There are 9 crystals that contain cadmium to choose from, and the one wanted has a band gap of 2.67 eV, to within 0.06 eV. Its band gap is found by calculations with r2SCAN in VASP, done for one candidate after another. The crystal structures used here had been relaxed beforehand with a different method, PBEsol.

The table below lists the known mean atomic mass for each of the candidates.

| candidate | mean atomic mass (u) |
|---|---|
| TiCdTeO2 (P4/mmm) | 64 |
| ZnCd3Te2SeS (Pm) | 96 |
| Cd4Te2SeS (Amm2) | 102 |
| CdPbSe2 (P3m1) | 119 |
| CdSn2Pb3TeSe5 (Cmmm) | 124 |
| ZnCdSiO4 (I2_12_12_1) | 39 |
| Zn2Cd2Te2SeS (Pm) | 90 |
| ZnCd2Sn3O6 (Cm) | 62 |
| CaZrCd4Sb4 (P2/m) | 107 |

Earlier results for crystals that contain cadmium show that those with a higher mean atomic mass mostly have a lower value of the band gap. This was used to guide the choice of candidates.

For the first candidate, Cd4Te2SeS, the calculated band gap is 0.94 eV. The result lies below the target, so ZnCd2Sn3O6 is tried next, as its mean atomic mass is lower (62 u). It gives 1.51 eV. Since the result is below the target, a crystal with a lower mean atomic mass is chosen next. This is ZnCdSiO4, whose mean atomic mass is 39 u, and it gives 2.70 eV. The result is within the tolerance, which means this crystal is the answer, found after three runs.